The aim is to find the biaxial strain in the (0001) plane that brings the volume per atom of LiMgPt4 (P-6) to 15.53 Å³ within 0.03 Å³. We calculate this with PW91 in VASP 6.6.1. We compute this quantity only at 0, +1.2, +2.4 and +3.6 %.

At 0 %, the calculation yields 15.29 Å³.

The value so far is too low. Since stretching a crystal usually gives it more volume, the next run uses +1.2 %, which gives 15.52 Å³.

With this value inside the tolerance around the target of 15.53 Å³, the search concludes.